The goal is a minimum direct gap of 1.18 eV for Mg2C (antifluorite), within 0.01 eV. We look for the thickness of a film with (111) faces that gives it. The runs use HSE12s in VASP 6.6.1. Before these calculations, the crystal structures had been relaxed. The method for that was HSE06. There are runs at 9.4, 12.5, 15.7 and 18.8 Å. Those are the only settings we can use.

The first run is at 15.7 Å. It gives 1.39 eV. That is too high. One run does not tell us which way to go, so we try 9.4 Å. It gives 1.18 eV. That result falls inside the tolerance. The search ends here, with two runs in total.